At which biaxial strain in the (001) plane would the mean nearest-neighbour distance of Fe5CoNi4 (P2/m) come to 2.4665 Å, within 0.0006 Å? This was determined by PBEsol calculations in the unnamed plane-wave code. The set of settings at which runs could be made was restricted to -0.5, 0, +0.5 and +1 %.

At +1 %, the first run gave 2.4680 Å.

Because stretching a crystal usually moves its atoms apart, a result that was too high indicated which side to search next. The workflow ran 0 % and obtained 2.4606 Å.

The target lay between the results at 0 % and +1 %, so the next run was made at +0.5 %, between the two. It gave 2.4665 Å.

This value was accepted as within the tolerance, which ended the search.

All runs were recorded in the following table in the sequence in which they were made.

```
strain (%)  mean nearest-neighbour distance (Å)
1                                        2.4680
0                                        2.4606
0.5                                      2.4665
```